At which pressure does Zn2Al2O5 (P6_3/mmc) reach a mean nearest-neighbour distance of 1.902 Å, within 0.002 Å? I worked this out with PBEsol calculations in Quantum ESPRESSO. For the setting itself, the options are limited to 0, 4, 8 and 12 GPa.

The run at 0 GPa came first, with 1.915 Å. With the current value too high, and given that pressure usually brings the atoms closer together, the sensible next step was 8 GPa. It produced 1.889 Å. A linear estimate from the last two runs gives about 4.0 GPa. Running at 4 GPa, the nearest setting available, gave 1.902 Å. That was close enough, so the search ended after three runs.